# Search over biaxial strain in the (110) plane for the phonon-limited hole mobility at 300 K normal to the strained plane of GaAs (zinc blende)

At which biaxial strain in the (110) plane does the phonon-limited hole mobility at 300 K normal to the strained plane of GaAs (zinc blende) reach 1572 cm²/(V s), within 60 cm²/(V s)? Calculations with r2SCAN in VASP 6.6.1 answer this. For the mobility, the bands were fitted to HSE06 in VASP, and the electron–phonon couplings come from a GGA in Quantum ESPRESSO. Runs are available only at -1, 0, +1 and +2 %.

The search starts at 0 %, which gives 412 cm²/(V s). This is too low, and one run does not show which way to go. A second run at +2 % gives 1586 cm²/(V s). The value is close enough to the target, so no further run is needed. The search took two runs. By interpolation, the value of exactly 1572 cm²/(V s) corresponds to about +1.98 %.